## Finding the right biaxial strain in the (11-20) plane for a chosen band gap in Zn3CdSe2S2 (R3m)

The aim is to find the biaxial strain in the (11-20) plane that gives Zn3CdSe2S2 (R3m) a band gap of 1.50 eV, within 0.02 eV. This is worked out with a series of calculations using r2SCAN in the unnamed plane-wave code. Only -1.2, 0, +1.2 and +2.4 % are available as settings for the runs.

A first calculation at −1.2 % yields 1.82 eV. The opening run sat at one end of the range of settings, and its value was too high. With only one direction left to explore, we move to +1.2 %, which produces 1.65 eV. A straight line through the last two runs reaches the target at about +3.3 %. The nearest available setting is +2.4 %, which gives 1.49 eV. This meets the target of 1.50 eV within the tolerance, so no further runs are needed. In all, the search took three runs.